This example shows how to search for the biaxial strain in the (0001) plane that brings the mean nearest-neighbour distance of AlGa2InO6 (R3) to 1.9324 Å, within 0.0007 Å. Each run is a MACE-MPA-0+D3(BJ) calculation in MACE 0.3.16. Each calculation has to use one of the settings listed here: -1.5, -1, -0.5 and 0 %.

Starting at 0 %, we obtain 1.9372 Å. So far the value is too high. Since stretching a crystal usually moves its atoms apart, the next setting to try is −1 %, which gives 1.9280 Å. Using a linear estimate based on the last two runs, the target should lie at about −0.52 %. We try −0.5 %, the nearest available setting, which gives 1.9325 Å. That falls within the tolerance, and the search is complete.

Here, in order, is the full list of runs that we have just worked through.

```
strain (%)  mean nearest-neighbour distance (Å)
0                                        1.9372
−1                                       1.9280
−0.5                                     1.9325
```